The question was which of 12 crystals that contain indium has an effective hole mass of 2.596 mₑ, within 0.080 mₑ. The effective hole mass was calculated with PBEsol in VASP, for one candidate at a time. The crystal structures had been relaxed with LDA before these calculations were made. From earlier calculations, the following values of band gap are available for the candidates:

```
candidate           band gap (eV)
In4AsP3 (Amm2)              0.419
Cs2In2Br3F3 (R3m)           2.359
Al2InBAs4 (Pm)              0.507
AlGaInAs3 (P3m1)            0.307
In4SeS5 (C2)                0.364
InPb2SbO6 (P4/mmm)          0.702
AlGa4In3As8 (Pm)            0.314
NbInPb2O6 (P4/mmm)          0.737
ScInCdO4 (R3m)              1.322
Al3Ga2In3As8 (Pm)           0.702
Al4GaIn3As8 (Amm2)          0.898
ZrHfIn4Si2O14 (Cm)          2.923
```

Among crystals that contain indium, earlier results indicate that the effective hole mass is mostly larger where the band gap is larger. This served as a guide in the search.

A value of 0.654 mₑ was obtained for In4SeS5, the first candidate. Too low a result was obtained, and the next candidate, Cs2In2Br3F3, was picked for its larger band gap of 2.359 eV. Its result is 1.242 mₑ. Too low, so the search moved to a larger band gap, choosing ZrHfIn4Si2O14 at 2.923 eV. It gave 2.578 mₑ. The target of 2.596 mₑ is met within the tolerance, so this crystal is the one that was sought.